# A search among crystals of space group P4/mmm for a given volume per atom

Among 11 crystals of space group P4/mmm, one with a volume per atom of 16.2 Å³, within 0.6 Å³, is sought. Candidates are calculated one at a time with SevenNet-l3i5 in SevenNet.

For all candidates, the mean atomic mass is known in advance:

| candidate | mean atomic mass (u) |
|---|---|
| Sr2NbPO6 | 39.5 |
| ReW3O12 | 58.1 |
| Ce3HfO8 | 60.6 |
| TaGaSn2O6 | 58.4 |
| MnFe3N | 47.3 |
| CdPbSeS | 107.7 |
| Sr2NbInO6 | 47.9 |
| LiBi | 108.0 |
| MnCo3 | 57.9 |
| Hf3Ti5N8 | 55.4 |
| Ba2HfGeO6 | 62.2 |

Among crystals of space group P4/mmm, a higher mean atomic mass has mostly come with a larger volume per atom in earlier results, which guides the selection.

The calculation for MnFe3N, taken first, yields 10.4 Å³.

Since the result is too low, CdPbSeS is taken next, with its higher mean atomic mass of 107.7 u. It gives 25.6 Å³.

The last two results, joined by a straight line, point to a mean atomic mass of about 70.3 u. Of the remaining crystals, Ba2HfGeO6, with 62.2 u, is closest and gives 13.8 Å³.

The search ends here. Its guiding rule and the values found so far require a mean atomic mass between 62.2 u and 107.7 u, a range that none of the untried candidates occupies. The closest value, 13.8 Å³, was found for Ba2HfGeO6.